Target mean nearest-neighbour distance in crystals of space group Ima2 that contain silicon: a candidate search

For 10 crystals of space group Ima2 that contain silicon, the aim is to find one with a mean nearest-neighbour distance of 2.688 Å (tolerance 0.040 Å). The mean nearest-neighbour distance was obtained one candidate at a time, using PET-OMat-S in UPET. For each candidate, the mean atomic mass is already available:

| candidate | mean atomic mass (u) |
|---|---|
| SiO2 | 20.03 |
| HfWSi | 130.14 |
| NbSiC2 | 36.25 |
| SiGe5Sn2 | 78.58 |
| BaLi2Si4 | 37.65 |
| BaNa2Si4 | 42.24 |
| SiGeO4 | 27.45 |
| K2BaSi4 | 46.84 |
| MgSiN2 | 20.10 |
| HfNbSi | 99.83 |

Among crystals of space group Ima2 that contain silicon, mean atomic mass and mean nearest-neighbour distance mostly rise together according to earlier results. This trend was used to pick the next candidate. For BaLi2Si4, taken as the first candidate, 2.625 Å is obtained. The value is too low. A candidate with a higher mean atomic mass, BaNa2Si4 at 42.24 u, was calculated next and yields 2.715 Å. This crystal is thus the one that was sought, found after two runs.